Matching a target work function among films with (100) faces that contain germanium

Which of 10 films with (100) faces that contain germanium has a work function of 4.12 eV, within 0.02 eV? The work function is calculated with PBEsol in GPAW, one candidate at a time.

The table below collects the mean nearest-neighbour distance for every candidate, as found in earlier calculations.

| candidate | crystal structure | film | mean nearest-neighbour distance (Å) |
|---|---|---|---|
| SiGe2C(100) | Pmn2_1 | 6.2 Å | 2.0187 |
| NbWSi2Ge2(100) | C2/m | 4.1 Å | 2.5379 |
| Pt2SiGe(100) | Pmn2_1 | 7.2 Å | 2.4077 |
| TiCoSiGe(100) | Pmn2_1 | 5.7 Å | 2.3813 |
| MgMn2ZnGe2(100) | – | 8 Å, Zn at the surface | 2.5147 |
| CaZn2Ge2(100) | P4/nmm | 6.3 Å | 2.6289 |
| CoPdSiGe(100) | P2_1 | 9.4 Å | 2.3780 |
| CoGe(100) | C2/m | 17.0 Å | 2.3547 |
| HfTiSi2Ge2(100) | C2 | 4.4 Å | 2.5435 |
| CaMn2Ge2(100) | I4/mmm | 3.9 Å | 2.5171 |

For films with (100) faces that contain germanium, earlier results suggest that mean nearest-neighbour distance and work function move in opposite directions: a larger mean nearest-neighbour distance usually means a smaller work function. This is how the candidates are chosen.

First calculated: CaMn2Ge2(100), giving 4.00 eV. Since the value lies below the target, we take Pt2SiGe(100), whose mean nearest-neighbour distance is smaller at 2.4077 Å. Its result is 4.85 eV. The linear estimate from the last two results is a mean nearest-neighbour distance of about 2.5017 Å. The closest remaining candidate is MgMn2ZnGe2(100) (2.5147 Å). It gives 4.38 eV. No crystal was found. Over three runs, the results narrowed the expected mean nearest-neighbour distance to the range from 2.5147 Å to 2.5171 Å, and the rule used for the search points to the same range. None of the remaining candidates has a mean nearest-neighbour distance there. CaMn2Ge2(100) came closest, with 4.00 eV.